## Finding the biaxial strain in the (0001) plane that gives Ge3N4 (P31c) a chosen minimum direct gap

For Ge3N4 (P31c), the question is at which biaxial strain in the (0001) plane the minimum direct gap reaches 1.223 eV, within 0.060 eV. Calculations with LDA in GPAW answer it one run at a time. The calculations can only be carried out at a fixed set of settings, namely 0, +1.5, +3 and +4.5 %.

The first run, at 0 %, gives 2.413 eV. The first run already used a setting at one end of the available range, and its result came out too high. That leaves only settings on one side to try, so the next run uses +3 %. It gives 1.640 eV.

Drawing a straight line through the two most recent results points to about +4.6 %. We take the closest setting, +4.5 %, and get 1.190 eV. The value now falls within the accepted range around the target, so the search is complete after three runs.